The question addressed here is at which biaxial strain in the (001) plane the density of Si3Ge5 (Cm) equals 4.14 g/cm³ to within 0.01 g/cm³. Calculations with PET-MAD-S 1.6 in UPET are used to answer it. The available runs are restricted to the settings 0, +1, +2 and +3 %.

A first calculation at +3 % gives 4.10 g/cm³. It is known that stretching a crystal usually lowers its density. With the present value too low, the appropriate next setting is +1 %, and it gives 4.21 g/cm³.

A linear estimate from the last two runs places the target near +2.3 %. The closest setting available, +2 %, yields 4.16 g/cm³. No available setting reproduces the target of 4.14 g/cm³ within the tolerance. It lies between the results for the neighbouring settings +2 % and +3 %, of which +2 % is closer, with 4.16 g/cm³. Linear interpolation between the two gives about +2.3 %.

For reference, the complete sequence of runs is tabulated below.

```
strain (%)  density (g/cm³)
3                      4.10
1                      4.21
2                      4.16
```